The task is to find which of 14 crystals that contain carbon has a density of 7.96 g/cm³, within 0.30 g/cm³. The density is calculated for one candidate at a time, with PET-OMAD-S in UPET 0.3.1. Each candidate's mean atomic mass is given in the following table.

```
candidate  structure  mean atomic mass (u)
Ta3C2            R3m                 113.4
YMg2AsC         P4mm                  44.9
Ge2C        I4_1/amd                  52.4
NbVBC            R3m                  41.7
Zr5HfC3N3         Cm                  59.4
Zr2Hf5C7      I4/mmm                  82.8
TaNbC2            Pm                  74.5
Li2BC2        I4/mmm                   9.7
GaC         P6_3/mmc                  40.9
TiTaSiC3        C222                  48.8
HfTiC2          R-3m                  62.6
YTaC2           R-3m                  73.5
Cd2HgC3N6       C2/m                  45.5
Si6GeSn4C         C2                  60.7
```

The candidates are crystals that contain carbon. For such crystals that contain carbon, earlier results link a higher mean atomic mass with a higher density in most cases. The choice relies on this link.

The search starts with YTaC2. The result is 9.52 g/cm³. The result is above the target. So a crystal with a lower mean atomic mass comes next: HfTiC2, at 62.6 u. It yields 9.37 g/cm³. The result is too high. Next comes Ge2C, with a lower mean atomic mass of 52.4 u. Its value is 5.75 g/cm³. The last two results suggest, on a straight line, a mean atomic mass of about 58.6 u. The nearest candidate still open is Zr5HfC3N3 (59.4 u). Its result is 8.10 g/cm³. That is the crystal looked for. No further candidates are needed.